Here, 15 crystals of space group Pmmm are candidates for a mean nearest-neighbour distance of 2.724 Å, with a tolerance of 0.040 Å. Their mean nearest-neighbour distances are calculated singly with WC, run in SIESTA, until one fits.

As a guide, the following table gives the mean atomic mass of each crystal, already known.

```
candidate,mean atomic mass (u)
MnFe2Ni8Pt,69.27
HfNi2W,119.93
FeNi3,57.98
Ti2CdPb,103.84
ZrTi2NbSi4,49.03
BaSrMnCoO5,46.54
BaSrTiVO6,41.98
Ta2AgAu,166.69
HfRu2W,141.12
ZrTiSiGe,59.95
Ti3TaSi4,54.61
ZrTi2TaSi4,60.03
ZrHfTiGeO8,43.18
Hf2TiGeO8,50.46
FeCoNiPt,92.14
```

The choice of candidates is guided by a trend seen in earlier results for crystals of space group Pmmm, in which a higher mean atomic mass is mostly accompanied by a larger mean nearest-neighbour distance. The first calculation, for ZrHfTiGeO8, yields 1.969 Å. The last result lies below the target, which points to a crystal with a higher mean atomic mass. HfRu2W, at 141.12 u, produces 2.725 Å. This crystal is therefore the one sought, and the search ends here.